**Tuning the minimum direct gap of BiTeCl (P6_3mc) by biaxial strain in the (0001) plane**

Using PySCF 2.15.1 with PBE0, we search for the biaxial strain in the (0001) plane giving BiTeCl (P6_3mc) a minimum direct gap of 2.326 eV, within 0.010 eV. All crystal structures used here come from an earlier relaxation with PBE+D3(BJ). The available settings are -0.8, 0, +0.8 and +1.6 %, and runs are limited to these.

We start at 0 % and obtain 2.399 eV. That is too high, and one run does not show which way to go, so a second run follows at −0.8 %. It gives 2.493 eV. A straight line through the last two runs reaches the target at about +0.62 %. The nearest available setting is +0.8 %, which gives 2.320 eV. That is close enough to the target of 2.326 eV, and the search stops here.